To find the biaxial strain in the (0001) plane at which TaNb4P5 (P-6m2) has a volume per atom of 15.37 Å³ (within 0.04 Å³), I ran PBEsol calculations in GPAW. Only -2, -1, 0, +1 and +2 % are available as settings for the runs.

I started at 0 %, which gives 15.56 Å³.

So far the value is too high. The next setting follows from the fact that stretching a crystal usually gives it more volume, which points to -2 %. Its result is 15.17 Å³.

From the last two runs, a linear estimate lands at about -1.0 %. At -1 %, the closest setting available, the result is 15.35 Å³.

That result is within the tolerance of the target, which ends the search.